### A search among crystals of space group C2/m that contain oxygen for a given formation energy

Among 10 crystals of space group C2/m that contain oxygen, one with a formation energy of -2.019 eV/atom, within 0.060 eV/atom, is sought. Candidates are calculated one at a time with PBE+D3(BJ) in CP2K. The volume per atom of each candidate, known from earlier calculations, is listed below.

| candidate | volume per atom (Å³) |
|---|---|
| ZnSiO3 | 9.621 |
| In2Si2O7 | 12.293 |
| LiPH2O2 | 12.101 |
| MgZnH4O4 | 8.171 |
| Bi4PBrO4 | 19.322 |
| Li2ZnGeO4 | 9.062 |
| Bi4SbBrO4 | 20.459 |
| Bi4AsBrO4 | 19.520 |
| Ca2SnPbO6 | 13.615 |
| Al2O3 | 9.449 |

Earlier results for crystals of space group C2/m that contain oxygen show that those with a larger volume per atom mostly have a higher formation energy. The choice of candidate follows this rule.

Starting with In2Si2O7, the result is -2.249 eV/atom. The result is too low, which points to a larger volume per atom. The next candidate is therefore Bi4PBrO4, with a volume per atom of 19.322 Å³, and it gives -0.809 eV/atom. A straight line through the last two results puts the target at a volume per atom of about 13.416 Å³. Of the crystals left, Ca2SnPbO6 comes nearest, at 13.615 Å³, and gives -2.017 eV/atom. This crystal is therefore the one sought, found after three runs.